Using r2SCAN+D3(BJ) calculations in the unnamed code, one crystal at a time, we look among 12 crystals that contain hafnium for a volume per atom of 12.6 Å³, within 0.6 Å³. Before any calculation, the mean atomic mass of all candidates is known. It is listed below.

```
candidate      structure  mean atomic mass (u)
Hf3SeS5               Cm                    86
HfPtTe2Se2          P2/m                   131
ZrHf3Te3Se3S2         Cm                   109
HfSn2Se2S4          P3m1                    78
ZrHfTiGeO8            P2                    43
HfTi3Si4            Pmmm                    54
HfTiS4              C2/m                    59
KLaHf2O6           I-42m                    63
ZrHf2TiO8            I-4                    52
ZrHfS4              P2/m                    66
ZrHf2TeSeS4           Cm                    87
HfPtS4              C2/m                    84
```

Earlier results give a useful hint here. For crystals that contain hafnium, a higher mean atomic mass mostly goes together with a larger volume per atom, so we can use the mean atomic mass of each candidate to guide the choice. We start with HfPtS4, for which the calculation gives 20.9 Å³. This is too high, so we turn to a crystal with a lower mean atomic mass: ZrHfTiGeO8, whose mean atomic mass is 43 u. It gives 12.4 Å³. This crystal is therefore the one we were looking for.